For Ti (P6/mmm), the question is which strain along [0001] under uniaxial stress gives a transverse strain of 0.32 %, to within 0.03 %. It is answered with optB88-vdW calculations in VASP. No settings other than -1.5, -0.75, +0.75 and +1.5 % are available for calculation.

A first run at +0.75 % yields -0.15 %. Current value: too low. As a crystal that is stretched in one direction usually shrinks across it, the search turns to -0.75 %, which returns 0.15 %. By a linear estimate the target lies at about -1.60 %. The nearest setting is -1.5 %, and it returns 0.31 %. This is within the tolerance, so the search ends.